Using the unnamed code with r2SCAN+rVV10, the search determines the thickness of a film with (001) faces at which the band gap of CdO (rock salt) equals 0.409 eV, within a tolerance of 0.010 eV. Runs are possible only at the following settings: 4.7, 9.4, 14.1 and 18.8 Å.

A first calculation at 14.1 Å yields 0.222 eV. Because the result is too low and one run cannot tell which way to go, 18.8 Å is tried as a second setting, giving 0.188 eV. Reversing the direction of the previous step, which proved wrong, the run at 9.4 Å yields 0.278 eV. Continuing in the same direction, which proved correct but insufficient, the run at 4.7 Å yields 0.415 eV. With this, the target of 0.409 eV is met within the tolerance, and no further runs are needed.

Taken together, the runs described in this section are summarised below in the order in which they were made.

```
thickness (Å)  band gap (eV)
14.1                   0.222
18.8                   0.188
9.4                    0.278
4.7                    0.415
```